**Which of the crystals that contain magnesium has the wanted Debye temperature**

Among 11 crystals that contain magnesium, we looked for one with a Debye temperature of 127 K, within 10 K. The Debye temperature was calculated with PET-OMat-S in UPET, candidate by candidate. The mean nearest-neighbour distance of every candidate was already known from earlier calculations. Here they are.

| candidate | structure | mean nearest-neighbour distance (Å) |
|---|---|---|
| Mg4GaInAg2S8 | Amm2 | 2.4287 |
| MgCdW2O8 | P2 | 1.9341 |
| MgCdHg2Te3S | Aem2 | 2.6990 |
| MgSnSbP | I2_12_12_1 | 2.6478 |
| MgZn3Se4 | P3m1 | 2.4949 |
| MgAl4As4Se | R3m | 2.4850 |
| MgNi3C | Pm-3m | 2.0624 |
| MgMnBi | half-Heusler | 2.8575 |
| Mg3CdSi2Ge2N8 | P1 | 1.8763 |
| MgZnCd2Se4 | Pm | 2.5654 |
| Mg4Se3S | P-43m | 2.5295 |

We relied on a trend seen in crystals that contain magnesium. Where the mean nearest-neighbour distance was larger, the Debye temperature was mostly lower. The next candidate was picked on that basis.

The first candidate was MgAl4As4Se. Its Debye temperature came out as 352 K.

That was too high. So a crystal with a larger mean nearest-neighbour distance came next: MgMnBi, with 2.8575 Å. It gave 133 K.

This was the one. It met the target of 127 K, and the search ended after two runs.